This brief seeks the biaxial strain in the (100) plane that brings the density of HfPtS4 (P2/m) to 6.98 g/cm³ within 0.01 g/cm³, using PBE+D3(BJ) in VASP 6.6.1. Only the following settings can be calculated: -1.5, -0.75, 0, +0.75 and +1.5 %.

At 0 %, the first result is 7.03 g/cm³.

With the result too high and given that stretching a crystal usually lowers its density, the search moves to +0.75 %: 6.98 g/cm³.

That is close enough to 6.98 g/cm³, and the search finishes here.